**Screening crystals that contain tantalum by formation energy**

Among 13 crystals that contain tantalum, we look for one with a formation energy of -2.795 eV/atom, to within 0.100 eV/atom. Candidates are calculated one after another with r2SCAN in VASP. The table gives the mean nearest-neighbour distance of the candidates, taken from earlier calculations.

| candidate | structure | mean nearest-neighbour distance (Å) |
|---|---|---|
| Ta2Nb2CN3 | Cm | 2.1602 |
| BaSrScTaO6 | F-43m | 2.1846 |
| TaMo | CsCl type | 2.7875 |
| TaNbW | Amm2 | 2.7930 |
| NaLiTaNbSe6 | Cm | 2.4645 |
| TaVW2O8 | Cmm2 | 1.9556 |
| Ta2Mo8Si3Ge3 | C2 | 2.5349 |
| TiTa3C4 | C2/m | 2.2005 |
| ScTa2InO8 | P2 | 1.9606 |
| Ta5NbPtIr | Pmm2 | 2.6418 |
| TaCo6Ge6 | P6/mmm | 2.4246 |
| TaAlS4 | I4_1md | 2.3628 |
| TaWSi | Ima2 | 2.5561 |

For crystals that contain tantalum, earlier results indicate that the formation energy is mostly higher where the mean nearest-neighbour distance is larger. The choice of candidates follows this trend. BaSrScTaO6 is calculated first and gives -3.506 eV/atom. The last result is too low, so the next candidate has a larger mean nearest-neighbour distance: TaCo6Ge6, with 2.4246 Å. It gives -0.090 eV/atom. Linear estimate: mean nearest-neighbour distance about 2.2346 Å. Nearest remaining candidate: TiTa3C4, 2.2005 Å. Result: -0.850 eV/atom. The search ends without a match. From the results so far and the rule that guided the search, the wanted crystal should have a mean nearest-neighbour distance between 2.1846 Å and 2.2005 Å, but none of the untried candidates falls in that interval. The closest result was that of BaSrScTaO6, at -3.506 eV/atom.